Here is how I found the biaxial strain in the (001) plane at which SiO2 (rutile) has a density of 4.286 g/cm³, to within 0.007 g/cm³. All runs were done with LDA in CP2K 2026.2. Runs are possible only at -0.75, 0, +0.75 and +1.5 %, so that is the set of settings to choose from.

At 0 %, the first calculation came out at 4.337 g/cm³. The value so far was too high, and since stretching a crystal usually lowers its density, the next setting had to lie on the side that corrects this. I chose +1.5 %, which gave 4.241 g/cm³. On a straight line through the previous two points the target falls at about +0.80 %. Taking the nearest setting, +0.75 %, gave 4.289 g/cm³. Since this lies within the tolerance, the search was complete after three runs.